## Which of the crystals of space group I-4m2 that contain selenium has the target formation energy?

Which of 10 crystals of space group I-4m2 that contain selenium has a formation energy of -0.3158 eV/atom, within 0.0400 eV/atom? We calculate the formation energy one candidate at a time with LDA in SIESTA.

The following table gives the known mean atomic mass of each candidate.

| candidate | mean atomic mass (u) |
|---|---|
| GeBi2Te2Se2 | 129.1 |
| GeSb2Te2Se2 | 104.2 |
| Cd5SeS4 | 76.9 |
| Hg5SeS4 | 121.0 |
| Mg5TeSe4 | 56.5 |
| In2AgBiSe2 | 117.4 |
| Zn5SeS4 | 53.4 |
| Zn5Te3Se2 | 86.8 |
| MgZn2SeS2 | 49.7 |
| Mg5Te3Se2 | 66.2 |

Earlier results for crystals of space group I-4m2 that contain selenium show that those with a higher mean atomic mass mostly have a higher formation energy, which helps choose where to look next. The search begins with GeSb2Te2Se2. Its formation energy is -0.0332 eV/atom. The result is too high, so the next mean atomic mass should be lower. Zn5Te3Se2 has 86.8 u. It gives -0.3366 eV/atom. With that, the crystal we were after is found, after two runs.